Among 11 crystals that contain tungsten, a crystal is sought whose formation energy is -1.0337 eV/atom, to within 0.0400 eV/atom. For this purpose the formation energy is calculated candidate by candidate with rev-vdW-DF2 using VASP 6.6.1.

Values of the mean atomic mass, known beforehand for every candidate, are collected in the following table.

\begin{tabular}{lr}
\hline
candidate & mean atomic mass (u) \\
\hline
WMo3Se7S (P3m1) & 88.0 \\
VWTe3Se (P3m1) & 116.1 \\
WMo3Te2S6 (Imm2) & 76.6 \\
VWMo2Se8 (Pmm2) & 88.2 \\
TaWMo2S8 (Imm2) & 67.8 \\
W2TeSe3 (C2/m) & 122.0 \\
NbWO4 (I-4m2) & 56.8 \\
W2Te3Se (Pm) & 138.2 \\
WSn3Te7S (Pm) & 122.1 \\
W4TeSe4S3 (P3m1) & 106.3 \\
VWS4 (P-6m2) & 60.5 \\
\hline
\end{tabular}

The choice is guided by a trend seen in earlier results for crystals that contain tungsten: among them, a higher mean atomic mass mostly goes with a higher formation energy.

1. The search begins with WMo3Se7S, and its formation energy is found to be -0.6898 eV/atom.
2. The value is too high. The next candidate is therefore WMo3Te2S6, whose mean atomic mass is lower, at 76.6 u, and for which -0.8001 eV/atom is obtained.
3. A crystal with a lower mean atomic mass is needed because the last value is too high. The choice falls on VWS4 (mean atomic mass 60.5 u), which gives -1.0060 eV/atom.

This crystal is therefore the one that was sought, and the search ends.